# Finding the biaxial strain in the (100) plane at which HfSe2 (P2_1/c) reaches a given maximum zone-centre phonon frequency without LO shift

The target is a maximum zone-centre phonon frequency without LO shift of 248.74 cm⁻¹ for HfSe2 (P2_1/c), with a tolerance of 0.70 cm⁻¹. The setting to be varied is the biaxial strain in the (100) plane. All runs use r2SCAN in the unnamed plane-wave code. The choice of setting is limited. A run can be made at -2, -1, 0, +1 and +2 % only.

A first calculation at 0 % yields 244.85 cm⁻¹.

This is too low. One run does not show which way to go. A second run is therefore made at +1 %. It gives 241.16 cm⁻¹.

On a linear estimate, the target lies at about -1.1 %. The nearest setting we can use is -1 %. There the value is 248.50 cm⁻¹.

This is within the tolerance. No further run is needed.